A transverse strain of −0.78 %, within 0.09 %, was sought for Cu3Ag3Sn2 (P-6m2) by varying the strain along [1-100] under uniaxial stress. All runs were performed with PBEsol in VASP 6.6.1. No settings other than -2.4, -1.2, +1.2 and +2.4 % can be used in the calculations.

A first run was made at −2.4 % and gave 0.93 %. The result up to this point was too high. This, together with the fact that a crystal that is stretched in one direction usually shrinks across it, led to −1.2 % being calculated next, and 0.44 % was obtained. The direction proved correct but the step too small, and a further run at +2.4 % gave −0.77 %. The value agrees with the target of −0.78 % within the tolerance, and the search was therefore stopped after three runs.